# Crystals of space group R-3m: search by band gap

Target: a band gap of 0.9 eV ± 0.1 eV, among 11 crystals of space group R-3m. Each band gap is calculated individually with LDA in ABINIT. Structure relaxation was done earlier, with PBEsol.

The mean atomic mass is available for each candidate beforehand:

```
candidate	mean atomic mass (u)
Al4C3	20.57
Ni3Pb2Se2	106.92
NaNbN2	35.98
NaTaN2	57.99
Zr3Ge3N8	43.12
ZrHfO4	55.62
Zr3Si3N8	33.57
YIn3N4	61.17
GaAuO2	74.67
AgSbTe2	121.21
NaRhO2	39.47
```

Previous results for crystals of space group R-3m show mean atomic mass and band gap moving in opposite directions in most cases, with a higher mean atomic mass usually paired with a smaller band gap. This guides the selection.

First, Al4C3 is calculated, giving a band gap of 1.3 eV.

Too high. The next candidate, NaNbN2, has a higher mean atomic mass of 35.98 u and gives 1.0 eV.

It is the crystal that was looked for, found after two runs.